Target: a mean nearest-neighbour distance of 2.792 Å, within 0.030 Å, for one of 11 crystals that contain barium. Calculations are done one at a time with PBEsol in the unnamed code.

Known mean atomic masses of the candidates:

\begin{tabular}{lrr}
\hline
candidate & structure & mean atomic mass (u) \\
\hline
BaZrO3 & P6\_3/mmc & 55.3 \\
Ba2TiSnO6 & P4mm & 53.7 \\
Ba2YSbO6 & Fm-3m & 58.1 \\
BaSrTe2 & R-3m & 120.0 \\
BaSe3 & C2/m & 93.6 \\
BaMn2Sn2 & I4/mmm & 96.9 \\
Ba2In2O5 & Ima2 & 64.9 \\
BaPtSi3 & I4mm & 83.3 \\
Ba2VSbO6 & Pm & 54.3 \\
BaSi2 & P4\_332 & 64.5 \\
BaSrZr2O6 & R3m & 50.3 \\
\hline
\end{tabular}

Choice of candidate uses a trend from earlier results: among crystals that contain barium, those with a higher mean atomic mass mostly have a larger mean nearest-neighbour distance.

First candidate: BaPtSi3, with a mean nearest-neighbour distance of 2.623 Å.

To bring the value up, BaSe3 is chosen (mean atomic mass 93.6 u, higher). Result: 2.795 Å.

It meets the target of 2.792 Å. This is the crystal sought.